# Candidate selection for a required formation energy among crystals that contain lead

Which of 15 crystals that contain lead has a formation energy of -0.5929 eV/atom, within 0.1000 eV/atom? Candidates are calculated one by one, using PBE in CP2K 2026.2.

The volume per atom of each candidate is known from earlier calculations and is listed below.

| candidate | structure | volume per atom (Å³) |
|---|---|---|
| SnPbBi2O6 | P4/mmm | 17.04 |
| Zn3WPb3Sb2O14 | P321 | 16.18 |
| SrSn2PbO6 | Amm2 | 14.33 |
| LuPb2AsSe6 | P4/mmm | 29.56 |
| Si2Ge3SnPbC | Pm | 23.69 |
| SrZrSnPbO6 | I-4 | 14.31 |
| ScTaPb2O6 | Fm-3m | 13.73 |
| La2Pb | P6_3/mmc | 34.04 |
| PdSn2Pb2 | P2/c | 27.24 |
| Nb4ZnPbC2 | P-6m2 | 15.93 |
| AlGePbH | P3m1 | 19.48 |
| Ca2SnPb3Sb2 | P-4m2 | 29.49 |
| GePb3 | P-4m2 | 38.60 |
| CsTlPb2F6 | R3 | 22.91 |
| PbZrO3 | Amm2 | 15.13 |

Past results for crystals that contain lead suggest that a larger volume per atom mostly means a higher formation energy, and this is used to guide the search.

LuPb2AsSe6 was calculated first and gives -0.3213 eV/atom.

The value exceeds the target. We therefore moved to PdSn2Pb2, whose volume per atom is smaller at 27.24 Å³, and obtained -0.1566 eV/atom.

PdSn2Pb2 departs from the rule of thumb, its result lying further from the target, so the volume per atom alone is an imperfect guide. Since the value is too high, the search moves to a smaller volume per atom and takes Si2Ge3SnPbC (23.69 Å³), which yields 0.3366 eV/atom.

Contrary to the rule of thumb, Si2Ge3SnPbC took the value further from the target, which shows that more than the volume per atom is involved. Being too high, this points towards a smaller volume per atom. The candidate Zn3WPb3Sb2O14, with a volume per atom of 16.18 Å³, gives -1.3113 eV/atom.

From the last two results, a linear estimate puts the target at a volume per atom of roughly 19.45 Å³. Among those left, AlGePbH is nearest with 19.48 Å³. It yielded 0.1595 eV/atom.

The straight line through the two latest results meets the target at a volume per atom of about 17.79 Å³. Among the remaining crystals SnPbBi2O6, with 17.04 Å³, is closest, and its result is -0.6090 eV/atom.

That identifies the crystal sought. The search is complete after six runs.